### Screening crystals of space group P3m1 for a target mean nearest-neighbour distance

Using Quantum ESPRESSO with rev-vdW-DF2, I went through 14 crystals of space group P3m1 one at a time to find one with a mean nearest-neighbour distance of 2.32 Å, within 0.02 Å. Here is the known mean atomic mass for every candidate:

| candidate | mean atomic mass (u) |
|---|---|
| W3MoTeSe7 | 111 |
| TiPt2Se3S3 | 86 |
| Si2Pb3C3 | 89 |
| TaMoSeS3 | 75 |
| Ge5PbC2 | 74 |
| Ta2W2Te3Se5 | 126 |
| Mo4Te7S | 109 |
| TaMo3Se4S4 | 76 |
| BSbAs2 | 71 |
| TaPbC2 | 103 |
| InBSbN | 65 |
| Pt2Se3S | 110 |
| PtSnS4 | 74 |
| W4Te2Se3S3 | 110 |

Earlier results for crystals of space group P3m1 show that those with a higher mean atomic mass mostly have a larger mean nearest-neighbour distance as well. That guides which candidate to try.

InBSbN goes first and comes out at 2.16 Å.

The result is below the target, so the next candidate should have a higher mean atomic mass. TaMo3Se4S4 has 76 u and comes out at 2.49 Å.

The last two results, joined by a straight line, point to a mean atomic mass of about 70 u. Among the candidates left, BSbAs2 is nearest, with 71 u, and gives 2.32 Å.

This result fits, so this crystal is the answer and the search ends.